We looked for the biaxial strain in the (0001) plane at which the band gap of Sc2GaInO6 (R3) comes to 6.517 eV, allowing a tolerance of 0.010 eV. Each run used GLLB-SC in GPAW. The geometries used here come from an earlier relaxation with PBEsol, not with the method that produced the tabulated values. Calculations are available only at the following settings: -2.25, -1.5, -0.75 and 0 %.

At 0 %, the starting point, the result is 6.411 eV. The first run sat at one end of the available settings and its value came out too low. That leaves only the settings on one side, so the next run uses -0.75 %, which gives 6.522 eV. That meets the target within the tolerance, which ends the search after two runs. By interpolation between the runs, the value would equal 6.517 eV at roughly -0.716 %.